The task is to pick from 10 films that contain strontium the one whose ionisation energy comes within 0.100 eV of 2.662 eV. Calculations with PBEsol in SIESTA 5.4.2 are run for one candidate at a time. We start from structures that had already been relaxed with PBE. From earlier calculations we have the band gap for each candidate. These values are shown below.

| candidate | crystal structure | film | band gap (eV) |
|---|---|---|---|
| BaSrS2(001) | – | 12 Å, Ba at the surface | 2.2 |
| SrCd2Sb2(11-20) | P-3m1 | 4.8 Å | 1.4 |
| SrH2(111) | fluorite | 16.9 Å | 1.0 |
| SrHfO3(100) | I4/mcm | 11.6 Å | 3.9 |
| Sr2HfSnO6(100) | I4/m | 5.8 Å | 2.9 |
| SrMg2N2(11-20) | P-3m1 | 3.6 Å | 0.7 |
| SrCaTi2O6(100) | I-42m | 8.2 Å | 2.4 |
| Sr2ZrTiO6(100) | I4/m | 8.5 Å | 2.8 |
| SrPbS2(001) | – | 12 Å, Pb at the surface | 1.4 |
| SrS(001) | – | 12 Å, Sr at the surface | 2.5 |

Earlier results give a useful hint here. For films that contain strontium, a larger band gap mostly goes together with a higher ionisation energy, so we can use the band gap of each candidate to guide the choice.

For SrCaTi2O6(100), our first candidate, the result is 5.881 eV.

Since the result is too high, we choose SrMg2N2(11-20), whose band gap of 0.7 eV is smaller. The calculation gives 2.661 eV.

This is the crystal we were looking for, and it took two runs to find it.